The task is to find the share of Ge replaced by Sn at which Ga2Co3Ge2 (Immm) has a Sommerfeld coefficient of 1.926 mJ/(K²·mol of atoms), within 0.090 mJ/(K²·mol of atoms). The calculations are carried out with PBEsol+DMFT in w2dynamics 1.1.5 on the bands of Quantum ESPRESSO 7.5. Structural relaxation was done beforehand, with r2SCAN. The DMFT results are for the paramagnetic state at 600 K. The set of available settings is limited to 0, 25, 50, 75 and 100 %.

Starting at 0 %, we obtain 1.305 mJ/(K²·mol of atoms). At the extreme setting the value is too low. With no setting further out to try, the search has to continue on the opposite side, and 50 % is the next candidate. Its result is 2.986 mJ/(K²·mol of atoms).

A linear estimate from the last two runs puts the target at about 18 %. The nearest setting we can use is 25 %, giving 1.883 mJ/(K²·mol of atoms). The target of 1.926 mJ/(K²·mol of atoms) is met within the tolerance, and the search ends here.